The task is to find, among 10 crystals that contain oxygen, a crystal with an effective electron mass of 0.67 mₑ within 0.02 mₑ. We use SG4 in VASP and treat the candidates one by one.

The following table gives, for every candidate, the minimum direct gap known from earlier calculations.

\begin{tabular}{lrr}
\hline
candidate & structure & minimum direct gap (eV) \\
\hline
Mg2GeO4 & I-42d & 3.3 \\
SiO2 & I-42d & 6.0 \\
Cd2GeO4 & I-42d & 1.1 \\
Ba2Cu2O3 & C2/m & 2.0 \\
SrSnO3 & cubic perovskite & 2.2 \\
Bi2TeO6 & Cmce & 1.4 \\
MgZnCd2O4 & Amm2 & 0.4 \\
Ca2MgO3 & P-3m1 & 4.3 \\
Ba2MgO3 & P-3m1 & 2.3 \\
Ba2GaIn3O8 & P3 & 1.6 \\
\hline
\end{tabular}

For crystals that contain oxygen, previous results indicate that minimum direct gap and effective electron mass mostly rise together, so that a larger minimum direct gap points to a larger effective electron mass. This serves as a guide in the search.

We begin with Ba2GaIn3O8, which gives 0.29 mₑ.

Too low a value calls for a larger minimum direct gap. With 4.3 eV, Ca2MgO3 fits, and its calculation yields 0.66 mₑ.

The crystal therefore satisfies the condition, and the search stops here.